Among 12 crystals of four elements, the workflow seeks one with an effective electron mass within 0.020 mₑ of 0.344 mₑ, calculating the effective electron mass with PBEsol in Quantum ESPRESSO 7.5 for one candidate at a time.

Earlier calculations give the band gap of each candidate:

```
candidate          band gap (eV)
YSc3Ga2N6 (Cm)               2.0
Al2BAsP2 (I-4m2)             0.6
Na2NbPO6 (R32)               2.0
Sc3Zn2AlO8 (R-3m)            3.2
Li4SiGeO6 (Cm)               4.2
ZnCd3Se2S2 (R3m)             0.5
Ba2SrTi3O9 (Cmmm)            1.8
NaGeNO (Pca2_1)              3.0
Mg6P3BrCl2 (R32)             1.0
Mg2Al3GaO8 (Cm)              3.4
Si2GePb3C6 (P31m)            0.7
RbLiTa2O6 (R32)              2.3
```

Among crystals of four elements, earlier results show that a larger band gap mostly goes with a larger effective electron mass. This guides the choice of candidates.

Run 1: Sc3Zn2AlO8, giving 0.382 mₑ.

This is too high, so the next candidate has a smaller band gap: NaGeNO, with 3.0 eV. It gives 0.335 mₑ.

The search stops here, since this crystal matches 0.344 mₑ.